Locating the biaxial strain in the (001) plane at which CsPbF3 (cubic perovskite) reaches the wanted mean nearest-neighbour distance

Task for CsPbF3 (cubic perovskite): tune the biaxial strain in the (001) plane until the mean nearest-neighbour distance hits 2.602 Å, within 0.002 Å. All runs use PBE+D3(BJ) in GPAW 26.7.0. The only settings we can calculate are -1.5, -0.75, 0, +0.75 and +1.5 %.

At -0.75 % the calculation returns 2.617 Å.

So far the value is too high, and stretching a crystal usually moves its atoms apart. This points to -1.5 % as the next setting. It gives 2.603 Å.

The result falls within the tolerance, and the search ends.